The minimum direct gap across crystals that contain magnesium and the search for a desired value

There are 16 crystals that contain magnesium to choose from, and the aim is a minimum direct gap of 1.0 eV, within 0.2 eV. Each candidate's minimum direct gap is computed separately at the r2SCAN+rVV10 level in VASP. All structures had been relaxed beforehand at the r2SCAN level. The candidates, together with their mean atomic mass, already known, are set out below.

\begin{tabular}{lr}
\hline
candidate & mean atomic mass (u) \\
\hline
Mg2Zn3O5 (Imm2) & 32.47 \\
MgTiO3 (Cm) & 24.03 \\
CaMgO2 (Pmmn) & 24.10 \\
MgCdMo2O8 (P2) & 38.05 \\
Mg4Ta2O9 (P-3c1) & 40.21 \\
Mg3Sb2 (Pn-3m) & 63.29 \\
MgZnTe2 (R3m) & 86.22 \\
Mg2NF (P-3m1) & 20.40 \\
MgZn2CdO4 (P3m1) & 41.43 \\
MgCu2S2 (I4/mmm) & 43.10 \\
MgCdSe2 (R3m) & 73.66 \\
MgGe2SnN4 (Cm) & 43.04 \\
MgHg4S5 (I-4) & 98.70 \\
MgCdO2 (Pmmn) & 42.18 \\
MgPb2SeS2 (I4/mmm) & 96.97 \\
MgGeP2 (Pna2\_1) & 39.72 \\
\hline
\end{tabular}

In earlier results for crystals that contain magnesium, the mean atomic masses and minimum direct gaps have mostly moved in opposite directions, a higher mean atomic mass usually meaning a smaller minimum direct gap. The selection follows this pattern. For MgCdO2, the first crystal calculated, the minimum direct gap is 2.2 eV. The next candidate, Mg3Sb2, has a higher mean atomic mass, namely 63.29 u, since the last result was too high. Its value is 0.8 eV. The target of 1.0 eV is matched to within the tolerance, and the search among the crystals stops here.